At which biaxial strain in the (0001) plane does the density of GePbAs2 (R3m) come to 5.71 g/cm³, within 0.02 g/cm³? Calculations with PBE+D3(BJ) in Quantum ESPRESSO are used to answer this. Calculations are available only at the following settings: -1.6, -0.8, 0, +0.8 and +1.6 %.

The search starts at 0 %, with a result of 5.93 g/cm³. It is known that stretching a crystal usually lowers its density. As the value was too high, the search moved to +1.6 %, and the result was 5.72 g/cm³. This is within the tolerance, and the search was stopped after two runs.